We search 14 crystals of three elements for one whose band gap equals 2.018 eV within 0.100 eV. Each candidate in turn gets a calculation with HSE06+D3 in VASP.

For every candidate, we already know the mean atomic mass, listed here:

\begin{tabular}{lrr}
\hline
candidate & structure & mean atomic mass (u) \\
\hline
Sb2TeSe2 & R-3m & 105.8 \\
AlSbI6 & C2/m & 113.8 \\
AuCN & R3m & 74.3 \\
H6SeC8 & P2\_1 & 12.1 \\
Ga4Se3S & Cm & 68.5 \\
H27SeC17 & P-1 & 6.9 \\
P4Se3S3 & P2\_1 & 45.7 \\
PtSnS4 & P2/m & 73.7 \\
TeH3C4 & P2\_1/c & 22.3 \\
GeH3F & P2\_1/c & 18.9 \\
Mo2SeS3 & Pm & 61.2 \\
C4S3Cl4 & P-1 & 26.0 \\
H27C17S & P-1 & 5.9 \\
H3SeC4 & P2\_1/c & 16.3 \\
\hline
\end{tabular}

Earlier results for crystals of three elements guide the search. In these crystals, the band gap is mostly smaller when the mean atomic mass is higher.

1. Starting with P4Se3S3, we find a band gap of 3.021 eV.
2. Since the value is too high, we choose Ga4Se3S, with a higher mean atomic mass of 68.5 u. The calculation gives 2.113 eV.

The crystal thus fulfils the condition, and the search ends after two runs.